Search among crystals of space group Pm for a set mean nearest-neighbour distance

Question: which of 11 crystals of space group Pm has a mean nearest-neighbour distance of 2.50 Å, within 0.02 Å? The mean nearest-neighbour distance is calculated for one candidate at a time, with LDA in SIESTA 5.4.2. The mean atomic mass, already known, is listed for each candidate:

```json
[
  {"candidate": "ScBiSb2Te6", "mean atomic mass (u)": 126.3},
  {"candidate": "Cd4SeS3", "mean atomic mass (u)": 78.1},
  {"candidate": "Al8Te3Se3S2", "mean atomic mass (u)": 56.2},
  {"candidate": "Al3Ga2InAs6", "mean atomic mass (u)": 65.4},
  {"candidate": "InSb3Te6", "mean atomic mass (u)": 124.6},
  {"candidate": "ReW2MoTe8", "mean atomic mass (u)": 139.2},
  {"candidate": "Si3Ge3N8", "mean atomic mass (u)": 29.6},
  {"candidate": "AlGa3In4Se5S3", "mean atomic mass (u)": 74.2},
  {"candidate": "AlInAsP", "mean atomic mass (u)": 61.9},
  {"candidate": "Ni2Ru2SiGe3", "mean atomic mass (u)": 70.7},
  {"candidate": "NiPtIr2Si4", "mean atomic mass (u)": 93.8}
]
```

Among crystals of space group Pm, a higher mean atomic mass mostly goes with a larger mean nearest-neighbour distance, according to earlier results. The choice follows this.

1. For InSb3Te6, taken first, the mean nearest-neighbour distance is 3.00 Å.
2. To bring the value down, AlGa3In4Se5S3 is chosen (mean atomic mass 74.2 u, lower). Result: 2.46 Å.
3. A straight line through the last two results puts the target at a mean atomic mass of about 77.9 u. Nearest among those left is Cd4SeS3 (78.1 u), which gives 2.50 Å.

This is the crystal that was looked for, so the search stops here.